Target: a formation energy of -1.3970 eV/atom, within 0.0400 eV/atom. Candidates: 13 crystals that contain sulfur. Each is calculated in turn with SevenNet-0+D3(BJ) in SevenNet. Each candidate's mean atomic mass, known beforehand, is given below.

| candidate | structure | mean atomic mass (u) |
|---|---|---|
| Bi2Sb2Te3S3 | R3m | 114.05 |
| Li3PSe2S2 | Fmm2 | 34.23 |
| BiSI | Pnma | 122.65 |
| MgZn2S3 | C222_1 | 41.87 |
| ZrHfS4 | I4_1/a | 66.33 |
| GaInS2 | P-6m2 | 62.17 |
| Zn2Cd2SeS3 | R3m | 66.34 |
| BiSCl | Pnma | 92.16 |
| Sb2S3 | R-3m | 67.94 |
| Si4SN4O | Cm | 21.64 |
| Sb4Te2Se3S | Cm | 101.12 |
| Zn5CdS6 | Amm2 | 52.64 |
| Ga8Se7S | P3m1 | 71.42 |

Among crystals that contain sulfur, a higher mean atomic mass has mostly gone with a higher formation energy in earlier results. The choice follows this trend.

1. For Bi2Sb2Te3S3, the first candidate, the formation energy comes out as -0.3203 eV/atom.
2. The last result is too high. A lower mean atomic mass points to Li3PSe2S2 (34.23 u), which gives -0.8916 eV/atom.
3. Above the target. Si4SN4O has a lower mean atomic mass, 21.64 u, and gives -1.3908 eV/atom.

That matches -1.3970 eV/atom within the tolerance. The search stops after three runs.